This section records a search among 10 crystals of space group R-3m for one with a maximum zone-centre phonon frequency without LO shift of 230.4 cm⁻¹, with a tolerance of 30.0 cm⁻¹. Candidates are calculated one after another with PBE using VASP.

The mean atomic mass of each candidate is already known and is listed below.

| candidate | mean atomic mass (u) |
|---|---|
| RbNaF2 | 36.6 |
| CsNaF2 | 48.5 |
| LiInF4 | 33.0 |
| NaYbSe2 | 88.5 |
| GeC | 42.3 |
| CdSnF4 | 51.2 |
| SnSiO4 | 35.1 |
| HfTiH4 | 38.4 |
| GeSn | 95.7 |
| KNaF2 | 25.0 |

Previous work on crystals of space group R-3m shows that a higher mean atomic mass usually goes with a lower maximum zone-centre phonon frequency without LO shift. Within crystals of space group R-3m, this serves as a guide when choosing which candidate to calculate.

The search starts with HfTiH4, which gives 1354.2 cm⁻¹. Too high, so the search moves to a higher mean atomic mass. GeSn, at 95.7 u, yields 237.0 cm⁻¹. The crystal sought has therefore been found, after two runs.